One candidate at a time, the defect formation energy of 12 point defects in crystals that contain germanium is calculated with r2SCAN in VASP until one lies within 0.20 eV of 1.82 eV.

From earlier calculations, the maximum shifts of a host atom of the candidates are as follows.

| candidate | crystal structure | defect | max. shift of a host atom (Å) |
|---|---|---|---|
| Si3Ge | R-3m | Si-on-Ge antisite, cell of 32 atoms | 0.100 |
| Co4SiGe | Pmc2_1 | Co-on-Si antisite, cell of 24 atoms | 0.063 |
| Hf2GeSnO8 | Pmmm | O vacancy (site 1 of 6), cell of 23 atoms | 0.717 |
| Si4GeSn3 | P-43m | Si vacancy, cell of 31 atoms | 0.287 |
| Si13Ge3 | R3m | Ge vacancy (site 3 of 3), cell of 31 atoms | 0.433 |
| Si4GeSnN8 | Pm | N vacancy (site 7 of 8), cell of 27 atoms | 0.177 |
| Si3GeSnC3 | Cm | Ge vacancy, cell of 31 atoms | 0.318 |
| Si5GeC6 | P3m1 | Cu interstitial, cell of 49 atoms | 0.118 |
| In2GeTe4 | – | In vacancy, sheet, cell of 27 atoms | 0.395 |
| Si7GeSn2 | Imm2 | Ge-on-Si antisite (site 4 of 7), cell of 30 atoms | 0.040 |
| Si2GeC | R3m | Ge-on-Si antisite (next to 1 C), cell of 28 atoms | 0.055 |
| HfGeO4 | P6_3mc | O vacancy (site 2 of 2), cell of 35 atoms | 0.444 |

For point defects in crystals that contain germanium, earlier results point to a link: a larger maximum shift of a host atom usually comes with a higher defect formation energy. The search uses this as a guide. For the Ge-on-Si antisite in Si2GeC, the first candidate, the defect formation energy comes out as 0.56 eV. Since the result is below the target, the next candidate has a larger maximum shift of a host atom. The choice is the N vacancy in Si4GeSnN8 (0.177 Å), which gives 1.92 eV. This crystal is the one the search was looking for, found after two runs.